# AlIn3Sb2As2 (C2) and its in-plane stress: a scan of biaxial strain in the (100) plane

The in-plane stress of AlIn3Sb2As2 (C2) is calculated at several values of biaxial strain in the (100) plane with MACE-MPA-0+D3(BJ) in MACE 0.3.16, until it reaches 0.756 GPa to within 0.080 GPa. Results can only be obtained for -1.6, -0.8, +0.8 and +1.6 %.

A first run at −0.8 % yields −0.431 GPa. At this stage the result is too low. It is known that more stretching needs more tensile stress, so the search moved to +1.6 %, which gave 0.801 GPa. This lies within the tolerance, so the search ends here.